Here we search 13 crystals that contain arsenic for a band gap of 1.5 eV, allowing 0.1 eV either way. Every calculation is a revPBE run in GPAW, made for one candidate before moving on. Before these calculations were made, each structure was relaxed using PBEsol. Each candidate's mean atomic mass is available in advance, and the values are set out below.

| candidate | mean atomic mass (u) |
|---|---|
| Al6Sb2AsP3 (Pm) | 48 |
| MgCd2AsP (P3m1) | 71 |
| Fe2As (P4/nmm) | 62 |
| BaNiPdAs2 (P2_1/m) | 90 |
| Ga3As2P (P6_3mc) | 65 |
| In2AsN (P3m1) | 80 |
| In4AsP3 (P-43m) | 78 |
| Al3AsP2 (P3m1) | 36 |
| InAs (zinc blende) | 95 |
| In4Sb2AsP (Pm) | 101 |
| In2AsP (F-43m) | 84 |
| RuAsS (P2_1/c) | 69 |
| Ga2InAs3 (P6_3mc) | 80 |

Among crystals that contain arsenic, a higher mean atomic mass has mostly gone with a smaller band gap in earlier results, and this guides which candidate to try.

We begin with In2AsN, and its band gap is found to be 0.0 eV. The result is below the target. The next candidate should have a lower mean atomic mass, and Al3AsP2, at 36 u, gives 1.4 eV. This is the crystal that meets the target of 1.5 eV, and we stop after two runs.